The task is to pick out, from 8 crystals of space group P-3m1 that contain copper, a crystal whose Debye temperature is 416 K within 9 K. Candidates are run one after another with PET-OMat-S in UPET 0.3.1.

The mean atomic mass of each candidate is already known:

\begin{tabular}{lr}
\hline
candidate & mean atomic mass (u) \\
\hline
NiCuRu4 & 87.75 \\
CuAgSn2 & 102.21 \\
Al6CoCu2 & 38.66 \\
CuPtSn2 & 124.01 \\
NiCu2Ag & 73.41 \\
CuAu2Pt3Sn6 & 146.25 \\
CoCu & 61.24 \\
Sc3CoCu2 & 53.48 \\
\hline
\end{tabular}

Guide for the search: among crystals of space group P-3m1 that contain copper, the mean atomic mass and the Debye temperature have mostly moved in opposite directions in earlier results, a higher mean atomic mass going with a lower Debye temperature. First candidate: CuAgSn2, Debye temperature 179 K. That is below the target. Moved to a lower mean atomic mass with Al6CoCu2, at 38.66 u. Result: 416 K. This crystal meets the target of 416 K. Search ended after two runs.